Among 14 crystals of the NiAs type, one with a mean nearest-neighbour distance of 2.6271 Å, within 0.0300 Å, is sought. The mean nearest-neighbour distance is calculated for one candidate after another with CHGNet 0.3.0 in the chgnet package.

Known values of the mean atomic mass are given for all candidates in the following table.

| candidate | mean atomic mass (u) |
|---|---|
| HfC | 95.3 |
| HfP | 104.7 |
| ZnS | 48.7 |
| FeTe | 91.7 |
| HfN | 96.2 |
| AuSn | 157.8 |
| ZrN | 52.6 |
| CrTe | 89.8 |
| GeTe | 100.1 |
| CrSb | 86.9 |
| CoSn | 88.8 |
| IrSn | 155.5 |
| MoN | 55.0 |
| RhSn | 110.8 |

For crystals of the NiAs type, a higher mean atomic mass has mostly been found together with a larger mean nearest-neighbour distance. The next candidate is chosen on this basis.

For CoSn, taken first, the mean nearest-neighbour distance is found to be 2.5346 Å.

Too low a value is obtained, so the search moves to a higher mean atomic mass. For GeTe, with 100.1 u, the result is 3.0189 Å.

A mean atomic mass of about 91.0 u is estimated for the target by a straight line through the last two points. FeTe, with 91.7 u, comes nearest and yields 2.6140 Å.

The target value of 2.6271 Å is reached with this crystal, after three runs in total.